For NiPt (P2), which strain along [001] under uniaxial stress brings the uniaxial stress to -4.2 GPa? We accept a result within 0.4 GPa. Calculations are done with PBE, using VASP. Runs are possible only at -1.6, -0.8, +0.8 and +1.6 %.

Starting at +1.6 % gives 3.7 GPa. The value so far is too high. Since more stretching needs more tensile stress, the next setting is +0.8 %. It gives 1.9 GPa. The last two runs define a straight line. It meets the target at roughly -1.91 %. At -1.6 %, the nearest setting, we get -4.0 GPa. This is within the tolerance. The search ends after three runs.